Search over thickness of a film with (001) faces for a specified mean nearest-neighbour distance of NbGe2 (I4/mmm)

The aim is to find the thickness of a film with (001) faces that brings the mean nearest-neighbour distance of NbGe2 (I4/mmm) to 2.633 Å, within a tolerance of 0.004 Å. The calculations are carried out with PBEsol in GPAW 26.7.0. The accessible settings are limited to 4.2, 8.5, 12.7 and 17 Å, and the answer is therefore confined to these values.

At 12.7 Å, the result was 2.668 Å.

The value exceeds the target, and one run alone does not indicate the direction. A second run at 8.5 Å gave 2.634 Å. The result at 8.5 Å, 2.634 Å, falls within the tolerance. The target of 2.633 Å was thus met after two runs.